For BeSiCS (single layer), the lattice parameter a depends on the share of Be replaced by Zn. The aim is to find the setting that gives 3.49 Å within a tolerance of 0.01 Å, and PBE calculations in VASP are used for this. The settings at which a calculation may be performed are restricted to 0, 25, 75 and 100 %.

The search is begun at 75 %, where 3.42 Å is found. A value below the target is obtained, and a second point is needed to see the trend. At 25 %, the result is 3.30 Å. The change went the wrong way, and the search is turned around. At 100 %, a value of 3.49 Å is found. The target of 3.49 Å is thus met within the tolerance, and the search is complete after three runs.